# How biaxial strain in the (11-20) plane controls the minimum direct gap of SiC (P6_3mc)

We look for the biaxial strain in the (11-20) plane that gives SiC (P6_3mc) a minimum direct gap of 3.114 eV, to within 0.010 eV. Each run is an LDA calculation in SIESTA 5.4.2. Each run must use one of the listed settings. These are -1, 0, +1 and +2 %.

We start at 0 %. The result is 3.317 eV. That is too high. One run does not show which way to go. So a second run follows at +2 %. It gives 3.118 eV. This is within the tolerance. The search ends.